### Tuning the band gap of GaSe (P6_3mc) by number of layers

For GaSe (P6_3mc), we need the number of layers at which its band gap comes to 1.050 eV within 0.040 eV. We find it with LDA runs in GPAW. Before these calculations, the crystal structures were relaxed with r2SCAN+D3(BJ). Runs can only be done at 1, 2, 3 and 4 layers.

A first run at 3 layers returns 1.193 eV. This lies above the target. A second run at 1 layer sets the direction and gives 1.910 eV. Turning back to the other side, a run at 4 layers returns 1.068 eV. That is close enough to the target of 1.050 eV, and the search stops here.